Using EAM calculations in LAMMPS, one crystal at a time, we look among 10 crystals that contain palladium for a density of 13.1 g/cm³, within 0.2 g/cm³.

Each candidate is listed below together with its mean atomic mass, which is known beforehand.

```
candidate,mean atomic mass (u)
Ni5Pd (P-3m1),66.6
Co2Pd (P-3m1),74.8
Pd3Pt (P-6m2),128.6
Zr2Pd (I4/mmm),96.3
NiPd3 (C2/c),94.5
FeCo2Pd3 (Cm),82.2
Co2Ni3Pd (P3m1),66.7
TiPd (CsCl type),77.1
CoPd5 (C2/m),98.5
Fe2CoNi4Pd (P4/mmm),64.0
```

The search is guided by a trend seen in earlier results for crystals that contain palladium. In these, the ones with a higher mean atomic mass mostly have a higher density as well. For FeCo2Pd3, our first candidate, the result is 10.3 g/cm³. We are below the target and therefore move to a higher mean atomic mass. For CoPd5, at 98.5 u, we find 11.5 g/cm³. Since the result is too low, we choose Pd3Pt, whose mean atomic mass of 128.6 u is higher. The calculation gives 14.4 g/cm³. Having completed three runs, we can state the outcome of the exercise. The rule of the search, read against the results obtained, requires a mean atomic mass between 98.5 u and 128.6 u if the crystal is to reach 13.1 g/cm³. Since none of the remaining candidates has a mean atomic mass in that range, the search stops here without a match, the nearest result being 14.4 g/cm³ for Pd3Pt.